The question is which of 9 crystals of space group P4/mmm reaches a density of 7.21 g/cm³, to within 0.10 g/cm³. Each candidate is calculated separately with AM05, using SIESTA 5.4.2. Below, the candidates are listed together with their mean atomic mass, which is known beforehand.

```
candidate  mean atomic mass (u)
Pb2TeS                   143.51
Cr2MoO9                   28.66
ReWO6                     58.26
LaYN2                     63.96
AgRu                     104.47
VMoN2                     43.73
Sr2InAgO4                 57.74
BaCaTi2O6                 36.91
LaScN2                    52.97
```

For crystals of space group P4/mmm, earlier results give a useful rule: when the mean atomic mass is higher, the density is mostly higher too. The choice below follows this rule.

Candidate 1 is AgRu, with a calculated density of 11.60 g/cm³.

Too high. Following the rule of thumb, we pick BaCaTi2O6, with a lower mean atomic mass of 36.91 u. The result is 5.09 g/cm³.

Linear estimate from the last two results: mean atomic mass about 58.91 u. The nearest remaining candidate, ReWO6 at 58.26 u, gives 7.14 g/cm³.

This crystal meets the target of 7.21 g/cm³ within the tolerance. The search ends here, after three runs.